**Selecting from bismuth-doped crystals by change in volume per atom**

Problem: find one of 11 bismuth-doped crystals with a change in volume per atom of 1.925 %, allowing 0.090 %. Calculations use SevenNet-l3i5 in SevenNet, one candidate at a time.

Values of distance to the site's neighbours for the candidates, known from earlier calculations, are given in the table.

| candidate | crystal structure | defect | mean distance to neighbours (Å) |
|---|---|---|---|
| MgZnO2 | P3m1 | Bi-doped, cell of 36 atoms | 2.278 |
| RbSn2P3O12 | R-3 | Bi-doped, cell of 36 atoms | 2.300 |
| SnPbTeS | R3m | Bi-doped, cell of 28 atoms | 3.203 |
| Ge3Sn3N8 | R-3m | Bi-doped, cell of 28 atoms | 2.306 |
| MgSiO3 | C2/c | Bi-doped, cell of 40 atoms | 2.118 |
| Hf3N4 | I-43d | Bi-doped, cell of 28 atoms | 2.462 |
| Ba3In2SeO5 | P4/mmm | Bi-doped, cell of 44 atoms | 3.985 |
| ZnBeO2 | P3m1 | Bi-doped, cell of 48 atoms | 2.258 |
| SiGe2Sn3N8 | Imm2 | Bi-doped, cell of 28 atoms | 2.335 |
| HfGeO4 | P6_3mc | Bi-doped, cell of 36 atoms | 2.148 |
| Cr4InCuSe8 | F-43m | Bi-doped, cell of 28 atoms | 2.697 |

The choice is guided by a trend seen in earlier results for bismuth-doped crystals: a larger distance to the site's neighbours mostly comes with a smaller change in volume per atom. Start with Bi-doped Hf3N4. The result is 3.608 %. The result exceeds the target. We therefore choose Bi-doped Cr4InCuSe8, whose distance to the site's neighbours is larger (2.697 Å), and obtain 1.846 %. Since this agrees with the target 1.925 %, the crystal sought has been found.